We want the biaxial strain in the (0001) plane at which NaInO2 (R-3m) has a density of 5.39 g/cm³, to within 0.01 g/cm³. The runs use PBEsol in ABINIT 10.8.3. The available settings are 0, +1.2, +2.4 and +3.6 %. There are no runs at any other setting.

The first run is at 0 % and gives 5.65 g/cm³. We know that stretching a crystal usually lowers its density. With the current value too high, that points to +1.2 %, and the run there gives 5.56 g/cm³. A straight line through the last two runs reaches the target at about +3.5 %. The nearest available setting is +3.6 %, which gives 5.39 g/cm³. That meets the target of 5.39 g/cm³ within the tolerance, which ends the search.

The table below repeats each run from the text above, in chronological order.

| strain (%) | density (g/cm³) |
|---|---|
| 0 | 5.65 |
| 1.2 | 5.56 |
| 3.6 | 5.39 |